# Search for a target electron affinity in a set of films with (100) faces

Among 12 films with (100) faces, a crystal with an electron affinity of 2.90 eV, within 0.10 eV, is sought. The candidates are calculated individually with PBEsol in Quantum ESPRESSO.

Previous calculations give the following band gaps for the candidates.

\begin{tabular}{lrrr}
\hline
candidate & crystal structure & film & band gap (eV) \\
\hline
NaMgF3(100) & Pnma & 8.2 Å & 5.87 \\
LiGaO2(100) & Pna2\_1 & 13.5 Å & 2.00 \\
GaInAs2(100) & Pmn2\_1 & 8.3 Å & 1.02 \\
SnO2(100) & – & 12 Å, O at the surface & 1.48 \\
Be2Cd3TeS4(100) & I-4m2 & 3.9 Å & 1.29 \\
CdAg2SiTe4(100) & I-42m & 9.4 Å & 0.51 \\
Li3Al2GaO6(100) & C2/m & 13.0 Å & 2.48 \\
Mg3H2I2Cl2(100) & – & 7 Å, I at the surface & 2.49 \\
AlIn2As3(100) & I-4m2 & 4.2 Å & 1.50 \\
Ca4SbAsO(100) & I4mm & 4.6 Å & 1.03 \\
Nb2O5(100) & C2/m & 6.4 Å & 1.78 \\
KLaTiO4(100) & P4/nmm & 3.8 Å & 3.67 \\
\hline
\end{tabular}

Among films with (100) faces, a larger band gap has in earlier results mostly gone together with a smaller electron affinity. The search makes use of this tendency. The search starts with GaInAs2(100), and the result is 3.94 eV. The result is too high, so a crystal with a larger band gap is taken next: Li3Al2GaO6(100), with a band gap of 2.48 eV. It gives 2.57 eV. From the last two results, a straight line indicates a band gap of roughly 2.13 eV. LiGaO2(100), whose band gap of 2.00 eV is nearest among those left, gives 3.73 eV. Result: no crystal found. Judging by the results so far and the rule that guided the search, the band gap of the sought crystal is expected to lie between 2.00 eV and 2.48 eV. No untried candidate lies in this interval. The closest result was 2.57 eV, for Li3Al2GaO6(100).